# Screening crystals of the Cu3Au type for a wanted minimum optical phonon frequency

For a set of 10 crystals of the Cu3Au type, the task is to find one with a minimum optical phonon frequency of 161 cm⁻¹, within 4 cm⁻¹. Candidates are calculated one by one with PBEsol in VASP 6.6.1.

The candidates and their known mean atomic masses are listed in the table.

| candidate | mean atomic mass (u) |
|---|---|
| Pd3Sn | 109 |
| Zn3Sn | 79 |
| GaCu3 | 65 |
| Ni3Sn | 74 |
| YPb3 | 178 |
| Ni3Sb | 74 |
| Fe3Ge | 60 |
| CaBi3 | 167 |
| Ag3Hg | 131 |
| Pt3Sn | 176 |

Earlier results for crystals of the Cu3Au type show that those with a higher mean atomic mass mostly have a lower minimum optical phonon frequency. This was used to guide the choice of the next candidate. For the first candidate, CaBi3, the result is 63 cm⁻¹. This is too low, so a crystal with a lower mean atomic mass is next: Ni3Sn, whose mean atomic mass is 74 u. It gives 146 cm⁻¹. Since the value is too low, the next candidate is Fe3Ge, with a lower mean atomic mass of 60 u. Its result is 172 cm⁻¹. A straight line through the last two results puts the target at a mean atomic mass of about 66 u. Of the remaining candidates, GaCu3 comes nearest (65 u), and it gives 159 cm⁻¹. This is within the tolerance, and the search ended after four runs with this crystal.